Matching a wanted change in volume per atom within point defects in crystals that contain arsenic

The 14 point defects in crystals that contain arsenic are searched for a change in volume per atom of 1.689 %, within 0.200 %, by calculating one candidate at a time with PBE in VASP 6.6.1. Values of distance to the site's neighbours for the candidates, taken from earlier calculations:

| candidate | crystal structure | defect | mean distance to neighbours (Å) |
|---|---|---|---|
| Al5GaAs3P3 | Cm | Se-doped, cell of 24 atoms | 2.570 |
| GaInAs2 | P-4m2 | Sn-doped, cell of 32 atoms | 2.705 |
| AlGa5As2P4 | P3m1 | Hg-doped, cell of 36 atoms | 2.564 |
| Ga2InAs3 | P3m1 | C-doped, cell of 36 atoms | 2.159 |
| NbAs | WC type | W-doped, cell of 36 atoms | 2.608 |
| Al3AsN2 | Imm2 | Te-doped, cell of 30 atoms | 2.689 |
| Ga2SbAs | P-4m2 | Se-doped, cell of 32 atoms | 2.624 |
| GaInSbAs | P3m1 | Al-doped, cell of 32 atoms | 2.619 |
| Al2Ga3As5 | R3m | 20% Sn | 2.694 |
| GaIn5As6 | Pm | Pb-doped, cell of 24 atoms | 2.780 |
| CdPd5As | P4/mmm | Pb-doped, cell of 28 atoms | 2.675 |
| GaIn2SbAs2 | P3m1 | Hg-doped, cell of 24 atoms | 2.690 |
| Ga8As7P | Pm | 12.5% Sn | 2.655 |
| Nb4AsP3 | C2 | 25% Hf | 2.621 |

The choice is guided by earlier results for point defects in crystals that contain arsenic: where the distance to the site's neighbours is larger, the change in volume per atom is mostly larger as well.

1. Se-doped Ga2SbAs comes first and gives −0.176 %.
2. To bring the value up, Sn-doped GaInAs2 with a larger distance to the site's neighbours (2.705 Å) is calculated next: 2.241 %.
3. By a straight line through the last two results, the target lies at a distance to the site's neighbours of about 2.687 Å. Te-doped Al3AsN2 (2.689 Å) is nearest and yields 1.510 %.

The value falls inside the tolerance, so the search stops with this crystal.